### Locating a crystal with a chosen effective electron mass among crystals that contain aluminium

Using PBE in VASP, we went through 11 crystals that contain aluminium one candidate at a time, looking for one with an effective electron mass of 0.150 mₑ, within 0.020 mₑ.

For reference, the table below lists the band gap of each candidate, taken from earlier calculations.

```
candidate   structure  band gap (eV)
Sc6AlInN8        Pmmm          0.521
Li2ZrAlBO6        R3m          3.135
LuScAl2O6         R32          4.036
La3YAl4O12      Im-3m          3.310
Al4SbAs3         Pmm2          0.835
AlB3N4          P-43m          3.600
YAlO3          I4/mcm          3.695
AlGaTlP3         Imm2          0.703
Al5SbP4          Imm2          0.576
YAl2InN4         Cmmm          0.768
Al5AuS8         F-43m          1.052
```

In earlier results for crystals that contain aluminium, candidates with a larger band gap mostly also had a larger effective electron mass, so we let the band gap steer the search.

First in line is AlGaTlP3. Its effective electron mass is 0.071 mₑ. Being below the target, this calls for a candidate with a larger band gap. Al5AuS8, at 1.052 eV, gives 0.213 mₑ. Drawing a straight line through the last two points, we expect the target at a band gap of roughly 0.897 eV. Al4SbAs3, at 0.835 eV, is the nearest of those remaining and gives 0.157 mₑ. This is within the tolerance of the target value, so this crystal is the one we were looking for, found after three runs.